The aim is to find, among 10 crystals that contain indium, one with a band gap of 1.849 eV, within 0.100 eV. Candidates are calculated one by one with SCAN in VASP 6.6.1. Atomic positions and cells were first relaxed with PBEsol.

The table lists the known mean atomic mass for each candidate.

| candidate | structure | mean atomic mass (u) |
|---|---|---|
| LaIn2PO6 | P-3m1 | 49.55 |
| AlGa2InSb4 | R3m | 96.04 |
| In7As2P3N2 | Imm2 | 76.75 |
| AlIn2AsN2 | Imm2 | 59.93 |
| ScInN2 | Pmm2 | 46.95 |
| ScInO3 | C2/m | 41.55 |
| Al3InN4 | P4/mmm | 31.47 |
| AlIn3As2P2 | R3m | 72.90 |
| InAgGe2O6 | R-3 | 46.39 |
| Al5In2As7 | I-4m2 | 63.50 |

Among crystals that contain indium, a higher mean atomic mass has mostly gone with a smaller band gap in earlier results. The choice follows this trend.

First: Al3InN4. Result: 2.846 eV. Since the value is too high, ScInN2 is tried next for its higher mean atomic mass of 46.95 u. It gives 1.796 eV. This is the crystal that was looked for, so the search ends.